The question addressed was which of 8 crystals with the wurtzite structure would have a transverse speed of sound of 1.478 km/s with a tolerance of 0.200 km/s. Calculations with rev-vdW-DF2 in VASP 6.6.1 were performed on one candidate at a time.

The following table gives the mean atomic mass of each candidate, which was known before the search began.

| candidate | mean atomic mass (u) |
|---|---|
| CdSe | 96 |
| CdTe | 120 |
| AlSb | 74 |
| BP | 21 |
| ZnO | 41 |
| AlN | 20 |
| InN | 64 |
| SiC | 20 |

In earlier results for crystals with the wurtzite structure, crystals whose mean atomic mass was higher mostly had a lower transverse speed of sound. Candidates were chosen with this in mind.

The first candidate was AlN, whose transverse speed of sound came out as 6.165 km/s.

To lower the result, a candidate with a higher mean atomic mass was selected, namely CdSe (96 u). It gave 1.560 km/s.

This crystal satisfied the requirement of 1.478 km/s, and the search closed after two runs.